Which strain along [001] under uniaxial stress gives YAs (rock salt) a maximum zone-centre phonon frequency without LO shift of 186.04 cm⁻¹, within 1.00 cm⁻¹? We address this with PBE calculations in VASP. Calculations are available only at -2.25, -1.5, -0.75 and 0 %.

We start at 0 %. This gives 177.15 cm⁻¹. Starting from the end of the range gives a value that falls short of the target. All remaining settings lie on one side. The next choice is -1.5 %, giving 196.19 cm⁻¹. A linear estimate places the target near -0.70 %. The closest available setting is -0.75 %. The run gives 186.53 cm⁻¹. With this result inside the tolerance, the search stops.